The task is to find the pressure at which Ca2VN3 (C2/c) has a mean nearest-neighbour distance of 1.9697 Å, within 0.0010 Å, using PBEsol in Quantum ESPRESSO. Calculations are available only at the following settings: 0, 2, 4 and 6 GPa.

The search begins at 0 GPa, with a result of 1.9860 Å. The result is too high, and because pressure usually brings the atoms closer together, the next setting is 2 GPa. It yields 1.9779 Å. A straight line through the two latest runs gives about 4.0 GPa. Rounded to the nearest setting, 4 GPa, the run yields 1.9704 Å. The value falls inside the tolerance around the target, 1.9697 Å, and the search ends.